Problem: which of 11 films that contain oxygen has an ionisation energy of 5.67 eV, within 0.10 eV? We calculate the ionisation energy one candidate at a time, with PBE in VASP.

Before starting, we collect the band gap of each candidate. These results come from earlier calculations and appear in the table below.

<table>
<tr><th>candidate</th><th>crystal structure</th><th>film</th><th>band gap (eV)</th></tr>
<tr><td>AlGaO3(10-11)</td><td>R-3</td><td>16.3 Å</td><td>2.51</td></tr>
<tr><td>HfO2(001)</td><td>Pbca</td><td>15.3 Å</td><td>3.71</td></tr>
<tr><td>CaSeO3(110)</td><td>Pnma</td><td>5.2 Å</td><td>4.55</td></tr>
<tr><td>Ge3SeO5(001)</td><td>–</td><td>11 Å, Se at the surface</td><td>1.22</td></tr>
<tr><td>GaInCu2O4(11-20)</td><td>P-3m1</td><td>4.8 Å</td><td>0.29</td></tr>
<tr><td>In2WO6(001)</td><td>P4_2/mnm</td><td>19.3 Å</td><td>1.27</td></tr>
<tr><td>KSeClO3(001)</td><td>–</td><td>7 Å, Se at the surface</td><td>1.09</td></tr>
<tr><td>KBiO3(11-20)</td><td>R-3c</td><td>6.0 Å</td><td>0.16</td></tr>
<tr><td>Cu6Ag2SO3(0001)</td><td>–</td><td>12 Å, S at the surface</td><td>0.92</td></tr>
<tr><td>NaTaO3(001)</td><td>Pnma</td><td>11.1 Å</td><td>3.00</td></tr>
<tr><td>LiNbO3(10-11)</td><td>R-3</td><td>13.0 Å</td><td>3.68</td></tr>
</table>

Earlier results give us a guide for films that contain oxygen. The band gap and the ionisation energy mostly rise together in them. So a larger band gap points to a higher ionisation energy.

1. First we take Cu6Ag2SO3(0001). Its ionisation energy is 5.24 eV.
2. The result falls short of the target. The next candidate should have a larger band gap. We take Ge3SeO5(001), whose band gap is 1.22 eV, and obtain 6.31 eV.
3. We draw a straight line through the last two results. It reaches the target near a band gap of 1.04 eV. The closest candidate left is KSeClO3(001) (1.09 eV), which gives 5.71 eV.

This lies within the tolerance. The search therefore stops at this crystal.